# Finding the pressure that gives Lu2Sc2Si3 (P-6m2) a chosen lattice parameter c

At what pressure does the lattice parameter c of Lu2Sc2Si3 (P-6m2) reach 10.2061 Å, to within 0.0200 Å? We answer this with calculations using MACE-MPA-0 in MACE. Only the settings 0, 2, 4, 6 and 8 GPa are open to calculation, and no values in between can be tried.

Our first calculation is made at 4 GPa. It gives 10.0570 Å. So far the value is too low. Physics gives a clear hint here: pressure usually shortens the lattice parameters. Following that hint, we move to 0 GPa and obtain 10.2174 Å. This is within the tolerance, and the search ends here after two runs.